We want the biaxial strain in the plane normal to [001] at which the pressure of WC (P-6m2) reaches −11.9 GPa, within 0.4 GPa, and we find it with r2SCAN calculations in the unnamed plane-wave code. We can only run calculations at -4.18, -2.47, -2.09, -2.07, -1.94, -1.64, -1.61, -1.5, -0.91, -0.86, +0.18, +0.79, +2.15, +2.36, +3.71 and +3.91 %, so those are the settings we have to work with.

Our first try is at +2.36 %, and it comes out at −13.0 GPa. Right now we are too low. Here the physics helps: stretching a crystal lowers the pressure in it. That points us to −1.64 %, which gives 10.8 GPa.

We take a linear estimate through the last two runs: about +2.175 %. The nearest available setting, +2.15 %, gives −11.9 GPa. We now hit −11.9 GPa within the tolerance, which finishes the search after three runs.